A target minimum direct gap among crystals that contain bismuth

The search covers 10 crystals that contain bismuth and stops at one whose minimum direct gap is 1.57 eV, within 0.10 eV. Calculations use GLLB-SC in GPAW, one candidate per run. A prior relaxation with PBE+D3(BJ) provided the crystal structures for these calculations.

For all candidates, the mean atomic mass is known beforehand:

```
candidate	structure	mean atomic mass (u)
YBiI6	R3	132.4
Bi4Te3Se3	P2/m	145.6
BiSbSe2I2	P2_1/m	123.7
BiSCl	Pnma	92.2
BiAsTeSe2	R3m	113.9
Bi2Sb2Te5Se	Pm	137.8
Bi2TeSeS	R3m	131.3
PbBi4Te7	P-3m1	161.4
Ta2BiPS4O4	Cm	66.2
BiSbTe3	C2/m	142.7
```

Earlier results for crystals that contain bismuth show that those with a higher mean atomic mass mostly have a smaller minimum direct gap. The search uses this to choose the next candidate.

Calculation of Bi2Sb2Te5Se comes first and gives 0.48 eV.

With the value too low, BiAsTeSe2 follows, with a lower mean atomic mass of 113.9 u. It yields 0.85 eV.

The linear estimate from the last two results is a mean atomic mass of about 67.4 u. The closest remaining candidate is Ta2BiPS4O4, with 66.2 u. It gives 3.66 eV.

Drawing a straight line through the last two results places the target near a mean atomic mass of 101.7 u. Next is BiSCl (92.2 u), which gives 3.17 eV.

The search ends without a match. Based on the results so far and the rule that guided the search, the wanted crystal should have a mean atomic mass between 92.2 u and 113.9 u, but none of the untried candidates falls in this range. The closest result came from BiAsTeSe2, with 0.85 eV.